For ZrRu (CsCl type), the pressure is sought at which the lattice parameter a comes to 3.219 Å, with a tolerance of 0.002 Å. Each run is a PBEsol calculation in GPAW 26.7.0. Calculations are available only at 0, 2, 4 and 8 GPa.

At 0 GPa, the starting point, the value is 3.229 Å. It is known that pressure usually shortens the lattice parameters. Given a result that is too high, the search continued with 4 GPa, which gave 3.208 Å.

A linear estimate from the last two runs places the target near 1.9 GPa. The closest setting that can be used is 2 GPa, and it yields 3.218 Å. With this result inside the tolerance, the search is complete.